**Locating a prescribed formation energy within crystals of space group P-3m1**

Which of 11 crystals of space group P-3m1 has a formation energy of −2.403 eV/atom, within 0.080 eV/atom? The formation energy is calculated with LDA in Quantum ESPRESSO 7.5, one candidate at a time.

The table lists the volume per atom of every candidate, taken from earlier calculations.

| candidate | volume per atom (Å³) |
|---|---|
| In3Pd2 | 18.965 |
| AlCo2Si2 | 11.744 |
| IrRu | 13.481 |
| ScAlCu2O4 | 10.886 |
| FeMoP2 | 12.557 |
| Sr2CaF6 | 14.289 |
| SrGa2H2 | 14.408 |
| SrAl2H2 | 15.379 |
| SrIn2H2 | 17.906 |
| Co2RuSi6 | 12.948 |
| Hf2TaC3 | 11.540 |

Earlier results for crystals of space group P-3m1 show that those with a larger volume per atom mostly have a higher formation energy. This guides the choice of candidates.

First, SrAl2H2 is calculated. Result: −0.427 eV/atom. Above target, so the next candidate is ScAlCu2O4, with a smaller volume per atom of 10.886 Å³. It gives −2.447 eV/atom. ScAlCu2O4 meets the target of −2.403 eV/atom with −2.447 eV/atom, after two runs.